# Search over the biaxial strain in the (0001) plane for a target mean nearest-neighbour distance of Mg3TeSe2 (P3m1)

This search looked for the biaxial strain in the (0001) plane that gave Mg3TeSe2 (P3m1) a mean nearest-neighbour distance of 2.6225 Å, within 0.0008 Å. The mean nearest-neighbour distance was calculated with PET-OMat-S, using UPET. For this question, the available settings were -1.5, -0.75, 0, +0.75 and +1.5 %, and each run used one of these values.

The first run, at 0 %, gave 2.6301 Å.

At this point the value was too high. From physics, stretching a crystal usually moves its atoms apart. Following this, -1.5 % was run next and gave 2.6221 Å.

This was within the tolerance of the target, so the search ended.

From an interpolation between the runs, exactly 2.6225 Å would be reached at about -1.425 %.